This section shows how to search a set of 9 crystals of three elements for an elastic constant C11 of 139 GPa, within 9 GPa. The elastic constant C11 of each candidate is calculated in turn with CHGNet 0.3.0 in the chgnet package. For each candidate, the volume per atom is known from earlier calculations and is shown below.

```
candidate         structure  volume per atom (Å³)
MgBe2As2              P-3m1                  16.2
Zn2SeS                P-4m2                  21.8
InAgO3                  R3m                  13.4
Bi2SO2               I4/mmm                  18.2
HfGeO4                 R-3m                  10.2
Mg2SeS                P-4m2                  25.1
SrZrO3     cubic perovskite                  14.8
SnPbO3     cubic perovskite                  14.1
LiGa2Ru             Heusler                  14.3
```

Among crystals of three elements, a larger volume per atom has mostly gone together with a lower elastic constant C11 in earlier results. This helps us decide which candidate to try next.

We begin with MgBe2As2. Its elastic constant C11 comes out as 116 GPa.

We are below the target, so we look for a smaller volume per atom. The choice falls on LiGa2Ru, with 14.3 Å³, which gives 78 GPa.

The value for LiGa2Ru lies further from the target than before, so the volume per atom cannot be the only consideration. We nevertheless continue with the search. Since the value is too low, the next candidate should have a smaller volume per atom. We take HfGeO4 (10.2 Å³) and find 371 GPa.

A linear estimate from the last two results suggests a volume per atom of roughly 13.4 Å³. Among those left, InAgO3 is the nearest, at 13.4 Å³. Its result is 140 GPa.

With this result we have found the crystal we were looking for, and no further candidates need to be examined.